Question: which strain along [11-20] under uniaxial stress gives InSe (R3m) a band gap of 0.18 eV, within 0.01 eV? It is answered by runs with PBE+D3(BJ) in VASP. Results can be obtained for -1.6, -0.8, 0, +0.8 and +1.6 %, and for no other settings.

To begin, 0 % is tried, giving 0.28 eV. The result lies above the target. To find the direction, a second run is made at −1.6 %: 0.38 eV. The straight line through the last two points meets the target near +1.60 %. Next, then, is +1.6 %, with 0.18 eV. That result is close enough to the target of 0.18 eV, and the search stops after three runs.

The table below collects every run from the steps above, in the order they were carried out.

| strain (%) | band gap (eV) |
|---|---|
| 0 | 0.28 |
| −1.6 | 0.38 |
| 1.6 | 0.18 |